The strain along [100] under uniaxial stress at which Ta3Nb3Sn2 (Pmm2) attains a chosen transverse strain

Using VASP with PBEsol, we looked for the strain along [100] under uniaxial stress at which Ta3Nb3Sn2 (Pmm2) attains a transverse strain of -0.65 %, accepting results within 0.06 %. Runs are available at -2, -1, +1 and +2 % and at no other settings.

A first run at -2 % returns 0.56 %.

The value so far is too high. Since a crystal that is stretched in one direction usually shrinks across it, the next run moved to +1 %, which gave -0.30 %.

A straight line through the last two runs reaches the target at about +2.2 %. The nearest available setting is +2 %, which gives -0.62 %.

This is close enough to -0.65 % to satisfy the tolerance, and the search stops at this point.